**Dependence of the mean nearest-neighbour distance of NiSiGe (half-Heusler) on biaxial strain in the (001) plane**

For NiSiGe (half-Heusler), we seek the biaxial strain in the (001) plane giving a mean nearest-neighbour distance of 2.4117 Å, with a tolerance of 0.0010 Å, from PBEsol calculations carried out in VASP 6.6.1. Calculations are available only at -2, -1, 0, +1 and +2 %.

At 0 %, the first calculation yields 2.3983 Å.

The value so far is too low. Since stretching a crystal usually moves its atoms apart, the next run used +2 %, which gave 2.4112 Å.

This result lies within the tolerance, which ends the search after two runs.